This section asks which share of Ga replaced by Al gives Ga3In3AsP5 (Cm) a band gap of 1.08 eV, within 0.04 eV, and answers it with PBE calculations in VASP. Calculations can be done at 0, 33.3, 66.7, 83.3 and 100 % and at no other setting.

Starting at 0 %, the result is 0.47 eV.

A value that is too low at the outermost setting leaves a single direction open. The search therefore continues with 33.3 % and obtains 0.71 eV.

A straight line through the two latest results crosses the target near 85 %. The closest available setting is 83.3 %, and it yields 1.07 eV.

With this value the target of 1.08 eV is met, and no further run is needed.